The aim is to find the thickness of a film with (11-20) faces at which GaInN2 (P3m1) attains a mean nearest-neighbour distance of 1.938 Å, to within 0.001 Å. Calculations with LDA in Quantum ESPRESSO provide the answer. We restrict the runs to 5, 6.6, 8.3 and 10 Å, and no intermediate settings are computed.

Starting at 10 Å, we find 1.941 Å.

With the first run at the edge of the range and its value too high, every remaining candidate lies on one side. The search turns to 6.6 Å and obtains 1.922 Å.

The results at 6.6 Å and 10 Å fall on either side of the target. A run at 8.3 Å, in between, gives 1.938 Å.

This meets the target of 1.938 Å within the tolerance, so no further runs are needed.